## Selection of a crystal with a target minimum direct gap from crystals of space group Pm

A minimum direct gap of 4.18 eV, within 0.07 eV, was sought among 10 crystals of space group Pm by calculating one candidate at a time with GFN1-xTB in tblite 0.8.0.

The following table gives the volume per atom of the candidates, taken from earlier calculations.

```
candidate   volume per atom (Å³)
WMoS4                      17.18
ZrMoS5                     25.18
W2Mo2Se7S                  19.06
SiGe                       23.09
Si8GeSnC10                 11.55
ZrSi4GeN8                  11.97
ZrSi5N8                    12.01
B8PN7                       6.63
Si5SnN8                    11.57
Si3Ge2PbC2                 17.87
```

Among crystals of space group Pm, a larger volume per atom has been found in earlier results to go mostly with a smaller minimum direct gap, and the choice of candidates was guided accordingly.

For WMoS4, the first candidate, the calculation gave 1.76 eV.

A crystal with a smaller volume per atom was needed after this low value, and B8PN7, at 6.63 Å³, was calculated, giving 4.19 eV.

The result matches the target of 4.18 eV, and the search among the crystals was ended.